Target: ionisation energy of 9.063 eV (tolerance 0.100 eV). Candidates: 11 films that contain aluminium. Method: HSE06, VASP, one candidate per run. Structure relaxation was carried out with PBE prior to the calculations reported here. Table: band gap per candidate, from earlier calculations.

<table>
<tr><th>candidate</th><th>crystal structure</th><th>film</th><th>band gap (eV)</th></tr>
<tr><td>AlPO4(001)</td><td>P2_1</td><td>13.5 Å</td><td>6.252</td></tr>
<tr><td>Al4AsP3(11-20)</td><td>R3m</td><td>5.9 Å</td><td>1.039</td></tr>
<tr><td>InAlN2(11-20)</td><td>P3m1</td><td>10.0 Å</td><td>2.009</td></tr>
<tr><td>AlIn4As5(010)</td><td>Cm</td><td>6.5 Å</td><td>1.097</td></tr>
<tr><td>AlInCdO4(11-20)</td><td>R3m</td><td>8.4 Å</td><td>2.506</td></tr>
<tr><td>AlGaSbP(11-20)</td><td>P3m1</td><td>6.2 Å</td><td>1.123</td></tr>
<tr><td>AlGa2SbAs2(11-20)</td><td>P3m1</td><td>6.3 Å</td><td>0.864</td></tr>
<tr><td>Al2AsP(11-20)</td><td>P3m1</td><td>7.9 Å</td><td>2.514</td></tr>
<tr><td>AlGaSbAs(11-20)</td><td>P3m1</td><td>6.3 Å</td><td>1.182</td></tr>
<tr><td>AlInBiSb(11-20)</td><td>R3m</td><td>4.6 Å</td><td>1.577</td></tr>
<tr><td>Al2O3(100)</td><td>C2/m</td><td>5.8 Å</td><td>5.864</td></tr>
</table>

In earlier results for films that contain aluminium, band gap and ionisation energy mostly rise together: a larger band gap means a higher ionisation energy. This informs which candidate is tried.

Candidate 1: InAlN2(11-20), result 5.958 eV. The value is too low. Al2O3(100), whose band gap is larger at 5.864 eV, is calculated next and gives 8.257 eV. This is too low, so a crystal with a larger band gap is next: AlPO4(001), with 6.252 eV. It gives 9.127 eV. The crystal sought has been found, after three runs.